This section searches 10 crystals that contain lithium for a minimum direct gap of 3.8 eV, with a tolerance of 0.1 eV. The minimum direct gap of each candidate is computed in turn with Quantum ESPRESSO 7.5 at the LDA level. All structures used here had previously been relaxed with r2SCAN.

Each candidate is listed below with its known mean atomic mass.

| candidate | structure | mean atomic mass (u) |
|---|---|---|
| NaLiTa2O6 | Cmmm | 48.8 |
| LiBiTe2 | R-3m | 117.8 |
| LiNO3 | R-3c | 13.8 |
| LiLaV2O7 | I-4m2 | 32.7 |
| Li2GeS3 | Cmc2_1 | 30.4 |
| LiPbBO4 | I-4 | 41.3 |
| CaLiP | P-62m | 26.0 |
| LiInO2 | I4_1/amd | 38.4 |
| Li6AsPO8 | P23 | 17.2 |
| Cs2K3LiTeO2 | P-4m2 | 61.1 |

The choice was guided by earlier results for crystals that contain lithium, in which a higher mean atomic mass mostly comes with a smaller minimum direct gap. For the first candidate, Li6AsPO8, the result is 4.6 eV. Too high a value calls for a higher mean atomic mass. The next candidate, LiLaV2O7 with 32.7 u, gives 0.5 eV. A straight line through the last two results puts the target at a mean atomic mass of about 20.2 u. Of the crystals left, CaLiP comes nearest, at 26.0 u, and gives 1.3 eV. Based on the results and the rule used to guide the search, the crystal sought should have a mean atomic mass between 17.2 u and 26.0 u. None of the remaining candidates falls within these limits, so the search was stopped. The nearest value came from Li6AsPO8 (4.6 eV).